Finding the thickness of a film with (11-20) faces that gives Ru (hcp) a chosen surface energy

The question here is at which thickness of a film with (11-20) faces the surface energy of Ru (hcp) reaches 3.32 J/m², within 0.01 J/m². I answered it with PBE calculations in VASP 6.6.1. The calculations can only be done at 4.1, 5.4, 6.8 and 8.2 Å.

The first run, at 8.2 Å, gives 3.38 J/m².

A value above the target at the end of the range leaves only one direction open. The run with 5.4 Å comes next and gives 3.32 J/m². The target of 3.32 J/m² is met within the tolerance. The search took two runs.